### Matching a desired density of states near the Fermi level within crystals that contain aluminium

We search 10 crystals that contain aluminium for a density of states near the Fermi level of 0.366 states/eV per atom within 0.020 states/eV per atom. The density of states near the Fermi level of each candidate is calculated separately with AM05 in Elk. Structure relaxation had been done separately with r2SCAN. For all candidates, the mean atomic mass is known in advance, as listed below.

| candidate | structure | mean atomic mass (u) |
|---|---|---|
| Al4CuIr | I422 | 60.6 |
| MnAlNi2 | Heusler | 49.8 |
| V2Al | I4/mmm | 43.0 |
| AlAu | CsCl type | 112.0 |
| AlW | Cmmm | 105.4 |
| AlNi | Cmcm | 42.8 |
| NbAl | Cmmm | 59.9 |
| AlRu | CsCl type | 64.0 |
| AlGaBi2 | P3m1 | 128.7 |
| AlAu | Cmmm | 112.0 |

Earlier results for crystals that contain aluminium show that those with a higher mean atomic mass mostly have a lower density of states near the Fermi level. This guides the choice among the candidates. The first candidate is AlRu, with a density of states near the Fermi level of 0.787 states/eV per atom. The value lies above the target. The next choice is AlAu (CsCl type), with a higher mean atomic mass of 112.0 u. It gives 0.353 states/eV per atom. The crystal therefore meets the target. No further candidates were examined.